The search looked for an effective hole mass of 0.354 mₑ, within 0.020 mₑ, among 13 crystals that contain zirconium. Each candidate was calculated in turn in GPAW at the r2SCAN+D3(BJ) level. The following table lists the band gap of every candidate, as obtained in earlier calculations.

```
candidate   structure  band gap (eV)
Zr2HfSnS8          Cm           0.98
ZrSn3Se4S4      P-3m1           0.98
ZrHfTiS6           R3           0.79
ZrSn3Se8        P-3m1           0.42
Zr2Hf3S10        C2/m           1.23
ZrS2           P6_3mc           1.27
Zr2Sn2SeS7       P3m1           0.78
ZrMo2O8          C2/m           3.28
ZrPtS4           P2/m           0.88
ZrHfTi2S8        P2/m           0.54
ZrHfSe4          P2/c           0.69
ZrHfSe3S         C2/m           0.62
ZrS2        CdI2 type           1.16
```

The search was guided by a trend seen earlier for crystals that contain zirconium: where the band gap was larger, the effective hole mass was mostly larger as well.

The first candidate was ZrS2 (P6_3mc), whose effective hole mass came out as 0.870 mₑ. The result was too high, so a crystal with a smaller band gap was taken next: ZrHfTi2S8, whose band gap is 0.54 eV. It gave 0.656 mₑ. A candidate with a smaller band gap was needed because the result was too high. ZrSn3Se8, with 0.42 eV, gave 0.352 mₑ. This crystal matched the target of 0.354 mₑ, and the search was ended after three runs.